Task: find the pressure at which TiTaW2N4 (P3m1) has a lattice parameter a of 3.0646 Å, give or take 0.0020 Å. Each run uses PBE in VASP 6.6.1. Calculations can be run at 0, 1.5, 3, 4.5 and 6 GPa, and at no other setting.

At 0 GPa, the starting point, the value is 3.0776 Å.
The result so far is too high. Physics gives a guide here: pressure usually shortens the lattice parameters. Following it, we choose 1.5 GPa and obtain 3.0683 Å.
We have not gone far enough. The next run is at 4.5 GPa, a step further on. It returns 3.0503 Å.
Somewhere between 1.5 GPa and 4.5 GPa the target is reached. The next run, at 3 GPa, gives 3.0592 Å.
The search ends without a match. Results for the neighbouring settings 1.5 GPa and 3 GPa bracket 3.0646 Å, but neither is close enough. We keep 1.5 GPa, which gives 3.0683 Å. A straight line between them meets the target near 2.1 GPa.